The task is to find the biaxial strain in the (10-10) plane that brings the volume per atom of HfSi4GeN8 (R3m) to 9.020 Å³, within 0.020 Å³, with LDA calculations in VASP 6.6.1. No settings other than -3, -2, -1 and 0 % were accessible to the calculations.

The search starts at 0 %, which gives 9.272 Å³. It is known that stretching a crystal usually gives it more volume. As the current value is too high, the next run uses -1 % and gives 9.140 Å³. Drawn through the last two runs, a straight line meets the target at about -1.9 %. The next run is at -2 %, the nearest setting, and gives 9.011 Å³. The search thus ends after three runs, the target of 9.020 Å³ being met within the tolerance.

The following table gives all runs in the order of their execution.

| strain (%) | volume per atom (Å³) |
|---|---|
| 0 | 9.272 |
| -1 | 9.140 |
| -2 | 9.011 |